Which of 12 films that contain zirconium has a surface energy of 1.24 J/m², within 0.04 J/m²? We calculate the surface energy for one candidate at a time, using r2SCAN+D3(BJ) in the unnamed plane-wave code.

We start from values found in earlier calculations. The following table gives the mean nearest-neighbour distance for each candidate.

| candidate | crystal structure | film | mean nearest-neighbour distance (Å) |
|---|---|---|---|
| ZrO2(101) | P4_2/nmc | 8.8 Å | 2.069 |
| Zr2SiGe(100) | Pmn2_1 | 7.6 Å | 2.584 |
| Zr4AgAu(110) | P4/mmm | 4.6 Å | 2.837 |
| ScZrTaO6(100) | P4_2nm | 9.6 Å | 1.954 |
| ZrTiO4(100) | Pmma | 9.7 Å | 1.939 |
| LiZrTa(10-10) | P6_3/mmc | 16.5 Å | 2.636 |
| Zr3Si(110) | P4_2/n | 7.7 Å | 2.754 |
| ZrSO(100) | P4/nmm | 19.9 Å | 2.332 |
| ZrAl3(100) | I4/mmm | 8.0 Å | 2.812 |
| Zr3O2(10-11) | R-3c | 11.5 Å | 2.194 |
| ZrTiSi2(010) | Pmn2_1 | 20.1 Å | 2.507 |
| ZrHfO4(100) | Pmmn | 3.6 Å | 1.984 |

For films that contain zirconium, earlier results suggest a pattern. Where the mean nearest-neighbour distance is larger, the surface energy is mostly higher as well. We let this guide the search.

Our first calculation is for ZrTiSi2(010). The surface energy is 2.94 J/m². We are above the target, so the next crystal should have a smaller mean nearest-neighbour distance. ZrTiO4(100) fits, with 1.939 Å, and gives 1.11 J/m². A straight line through the last two results puts the target at a mean nearest-neighbour distance of about 1.979 Å. Of the crystals left, ZrHfO4(100) comes nearest, with 1.984 Å. It gives 1.26 J/m². This is within the tolerance of the target, so this crystal is the one we were looking for.